This search asks which of 10 crystals of space group P4/mmm reaches a density of 5.178 g/cm³, within 0.060 g/cm³. The density is computed for a single candidate at each step, with rigid-ion Morse in LAMMPS 22 Jul 2025.

The table below gives the known mean atomic mass of each candidate.

| candidate | mean atomic mass (u) |
|---|---|
| Ba2CaTi3O9 | 40.16 |
| Ba3Zr2SnO9 | 57.14 |
| MgTiAl2O6 | 22.21 |
| Ba2GeSnO6 | 56.20 |
| Ba4Zr3TiO12 | 53.14 |
| SrZrAl2O6 | 32.88 |
| BaSr2Ti3O9 | 40.01 |
| SrCaSn2O6 | 46.11 |
| Ba2ZrSnO6 | 58.06 |
| BaTiAl2O6 | 33.52 |

Earlier results give us a hint for crystals of space group P4/mmm. Those whose mean atomic mass is higher mostly have a density that is higher, so we pick candidates with that in mind.

The search begins with Ba2CaTi3O9, which gives 5.398 g/cm³.

That is too high, so the next candidate should have a lower mean atomic mass: BaSr2Ti3O9, with 40.01 u. It gives 5.391 g/cm³.

With the result above the target, the next choice is BaTiAl2O6, which has a lower mean atomic mass of 33.52 u. Its result is 5.181 g/cm³.

That matches the target of 5.178 g/cm³, so this is the crystal we were looking for, found after three runs.